The transverse speed of sound of crystals of three elements: a screening for a target value

Among 9 crystals of three elements, the aim is to find one with a transverse speed of sound of 2.59 km/s, within 0.10 km/s. The transverse speed of sound is calculated with GFN1-xTB in tblite 0.8.0, one candidate at a time. The table below lists the mean nearest-neighbour distance for each candidate. These values come from earlier calculations.

```
candidate,structure,mean nearest-neighbour distance (Å)
Co3PdSi4,R3,2.41
Si7GeSn4,Cm,2.46
B6PN5,R3,1.62
In6P5N,C222,2.47
GeSnC8,R3m,1.64
InB3N4,P-43m,1.72
In8As5P3,P2,2.60
GaInAs2,P-4m2,2.52
Cu3BrCl2,Immm,2.54
```

Earlier work on crystals of three elements links the mean nearest-neighbour distance to the transverse speed of sound inversely. Where the mean nearest-neighbour distance is larger, the transverse speed of sound mostly falls. This guides the selection.

1. The search starts with Cu3BrCl2, which gives 2.11 km/s.
2. Too low a value calls for a smaller mean nearest-neighbour distance. The candidate Si7GeSn4, with 2.46 Å, is calculated next and gives 2.62 km/s.

It meets the target of 2.59 km/s within the tolerance. The search ends after two runs.